# Screening crystals of three elements for a chosen volume per atom

Out of 11 crystals of three elements, we wanted the one whose volume per atom is 18.4 Å³, give or take 0.6 Å³. Each candidate was calculated in turn with rev-vdW-DF2, using VASP 6.6.1.

The mean atomic mass of every candidate was known beforehand. Here it is:

```
candidate	structure	mean atomic mass (u)
CdSnO2	Cmc2_1	66
MoPbSe4	P3m1	103
MgCN2	R-3m	16
InH2N	P3m1	33
Hf2SeS3	P3m1	89
ZnSn2F6	Immm	46
SnPb2I6	P3m1	144
Al4CuPt	P4/mmm	61
MoSnTe4	P3m1	121
VAsI	P-6m2	84
PtWS4	P-6m2	85
```

A helpful pattern from earlier work on crystals of three elements is that those with a higher mean atomic mass mostly have a larger volume per atom. We can use that to decide which candidate to try.

The search begins with ZnSn2F6. Its volume per atom is 15.0 Å³. The value is too low. Going to a higher mean atomic mass leads to Al4CuPt at 61 u, which gives 16.9 Å³. From a linear estimate based on the last two results, a mean atomic mass of about 73 u is needed. Among the remaining crystals CdSnO2, at 66 u, is nearest to that. It gives 15.3 Å³. Against expectation, the result for CdSnO2 is further from the target. The mean atomic mass is evidently not the whole story, so the search continues. Since the value falls short, the next candidate is PtWS4, whose mean atomic mass of 85 u is higher. The result is 18.7 Å³. That is close enough to 18.4 Å³, so the search stops with this crystal.